**Which of the sheets that contain tellurium comes closest to a target ionisation energy?**

Problem: among 10 sheets that contain tellurium, find one with an ionisation energy within 0.030 eV of 5.722 eV. Method: r2SCAN+D3(BJ), in VASP 6.6.1, calculating one candidate after another. Before these calculations, the structures were relaxed with a different method, PBE+D3(BJ). For each candidate, the band gap is available from earlier calculations, as listed here.

```
candidate                        form  band gap (eV)
Sb4Te3S3                 single layer           0.84
In2TeSe                      2 layers           1.19
InTe                     single layer           1.99
Bi2TeSe2                     3 layers           0.91
BiSbTeSe2                single layer           1.19
Bi2Te3        turned 180°, Te over Te           1.10
Bi2Sb4Te3Se6                 2 layers           0.75
GaGeTe                       2 layers           0.81
As2Te3                       2 layers           0.66
Sb4Te4SeS                single layer           0.92
```

Earlier calculations on sheets that contain tellurium show that the ionisation energy mostly increases with the band gap. This rule, which we apply only to sheets that contain tellurium, guides the choice.

Starting with Bi2Te3, we find an ionisation energy of 5.325 eV.

The value falls short, which points to a crystal with a larger band gap. For In2TeSe (band gap 1.19 eV) the calculation yields 5.710 eV.

The answer is In2TeSe, at 5.710 eV, found after two runs.